**Finding the pressure for a target change in volume per atom in Ni3PdSi2 (P-3m1)**

Calculations with MACE-MPA-0 in MACE are used to find a suitable pressure for Ni3PdSi2 (P-3m1). The target is a change in volume per atom of -0.8 %. The tolerance is 0.1 %. The available settings are limited to 1.5, 3, 4.5 and 6 GPa.

The first run is at 6 GPa. It gives -3.0 %. An extreme setting was used first. Its result is too low. This leaves the settings on one side only. The workflow selects 3 GPa from them and obtains -1.6 %.

A straight line through the last two runs reaches the target at about 1.3 GPa. The nearest available setting is 1.5 GPa. The run at 1.5 GPa gives -0.8 %. The result -0.8 % at 1.5 GPa meets the target. In total, three runs were made.